Finding the strain along [100] under uniaxial stress at which the minimum direct gap of Ti2Pt2SiGe (P-4m2) is 1.249 eV, within 0.020 eV, took several G0W0@PBEsol calculations in VASP, which I describe below. I should add that the structures used here had already been relaxed with PBEsol. I should add that I can only run the calculations at -3.6, -2.4, -1.2 and 0 % and at nothing in between.

To begin with I tried 0 %, which gave 1.295 eV.
With the first run at the very end of the range and its value too high, there was just one direction left to go. -1.2 % came next and gave 1.219 eV.
The search ended without a match. The target of 1.249 eV lies between the results for the neighbouring settings -1.2 % and 0 %, but neither comes within the tolerance. -1.2 % is the closer one, giving 1.219 eV. Interpolating linearly between the two, the target would be reached at about -0.7 %.